Among 10 tin-doped crystals that contain germanium, we look for a change in volume per atom of 1.66 %, to within 0.05 %, running PET-OMat-S in UPET for one candidate after another. Earlier calculations give the distance to the site's neighbours of each candidate:

| candidate | crystal structure | defect | mean distance to neighbours (Å) |
|---|---|---|---|
| Si6Ge | Cm | Sn-doped, cell of 28 atoms | 2.5589 |
| SiGe | Imm2 | Sn-doped, cell of 30 atoms | 2.5877 |
| Si4GeC3 | P-43m | Sn-doped, cell of 32 atoms | 2.2732 |
| Si6Ge5C | Cm | Sn-doped, cell of 36 atoms | 2.5784 |
| Si2Ge9C | P3m1 | Sn-doped, cell of 36 atoms | 2.6032 |
| Mg2SiGeO6 | R3 | Sn-doped, cell of 40 atoms | 2.3721 |
| Mn2IrGe | F-43m | Sn-doped, cell of 32 atoms | 2.6565 |
| Pt3SiGe | Cmcm | Sn-doped, cell of 30 atoms | 2.6974 |
| ZrSi2Ge3N8 | Imm2 | Sn-doped, cell of 28 atoms | 2.1439 |
| Ge | P6_3/mmc | Sn-doped, cell of 36 atoms | 2.6348 |

Among tin-doped crystals that contain germanium, earlier results show that a larger distance to the site's neighbours mostly goes with a smaller change in volume per atom, and the choice follows this.

The first candidate is Sn-doped Si2Ge9C, and its change in volume per atom comes out as 1.93 %. That is too high, so a crystal with a larger distance to the site's neighbours is next: Sn-doped Mn2IrGe, whose distance to the site's neighbours is 2.6565 Å. It gives 1.64 %. With a result matching 1.66 %, this crystal is the one looked for. It took two runs.